# Search among films that contain silicon for a given ionisation energy

Of 9 films that contain silicon, one is sought whose ionisation energy comes to 6.548 eV, within 0.200 eV. Each candidate is calculated in turn with HSE06@PBE in GPAW 26.7.0. The geometries used here had been relaxed with PBE.

The following table lists the band gap for every candidate, taken from earlier calculations.

```
candidate,crystal structure,film,band gap (eV)
Mg4SiGe(11-20),R-3m,9.0 Å,0.89
K2SiF6(110),Fm-3m,8.8 Å,8.76
ZnSiN2(11-20),R3m,7.7 Å,2.50
SnSiO4(110),I4_1/amd,4.6 Å,3.23
MgSiN2(110),I-42d,9.8 Å,3.86
Mg2ZnSi3N6(010),Cm,13.8 Å,2.51
BaSiN2(001),Cmce,7.7 Å,2.69
SiPbC2(11-20),P6_3mc,6.8 Å,0.94
MgSiO3(0001),R-3,9.1 Å,5.57
```

Among films that contain silicon, a larger band gap has mostly gone with a higher ionisation energy in earlier results, and the search uses this as a guide.

For the first candidate, SiPbC2(11-20), the ionisation energy comes out as 4.022 eV.

The result is too low. A crystal with a larger band gap follows, SnSiO4(110) at 3.23 eV, and gives 9.156 eV.

The last two results, joined by a straight line, call for a band gap near 2.07 eV. Among those left, ZnSiN2(11-20) (2.50 eV) is closest. It gives 6.490 eV.

The result lies within the tolerance, so this crystal is the one sought. The search took three runs.